Using PBE in VASP, the ionisation energy was computed candidate by candidate to find, among 15 films that contain arsenic, one at 5.872 eV within 0.040 eV.

Values of the mean nearest-neighbour distance from earlier calculations were available for all candidates and are given below.

```
candidate             crystal structure    film  mean nearest-neighbour distance (Å)
AlIn2Sb2As(11-20)                  P3m1   4.5 Å                                 2.64
Al2SbAs(100)                      P-4m2  19.1 Å                                 2.56
Ga2In2AsP3(11-20)                   R3m   8.2 Å                                 2.44
Ga5Sb2As2P(100)                    Imm2   4.2 Å                                 2.44
GaAs(110)                   zinc blende  10.2 Å                                 2.47
AlInAsP(11-20)                     P3m1   4.1 Å                                 2.40
Al2GaSb2As(11-20)                  P3m1   6.4 Å                                 2.58
Al3Ga2As5(100)                     Imm2   4.1 Å                                 2.42
Al5As2P3(11-20)                     R3m   4.0 Å                                 2.33
In5As2P3(11-20)                     R3m   4.3 Å                                 2.55
Bi4AsTe4I(010)                     C2/m   6.5 Å                                 2.94
Al3SbAs2(100)                     I-4m2   8.3 Å                                 2.50
Al3Ga3Sb3As2P(10-10)               P31m   6.3 Å                                 2.50
Ga2In3Sb4As(11-20)                  R3m   9.0 Å                                 2.69
Ga2InSb2As(11-20)                  P3m1   8.8 Å                                 2.62
```

Candidates were chosen according to earlier findings for films that contain arsenic, in which a larger mean nearest-neighbour distance mostly accompanied a lower ionisation energy.

The search started with GaAs(110) and obtained 4.914 eV. The value lay below the target, and the search moved to a smaller mean nearest-neighbour distance. The candidate Al5As2P3(11-20), with a mean nearest-neighbour distance of 2.33 Å, gave 5.868 eV. The result met the target of 5.872 eV within the tolerance, and this crystal was taken as the one sought.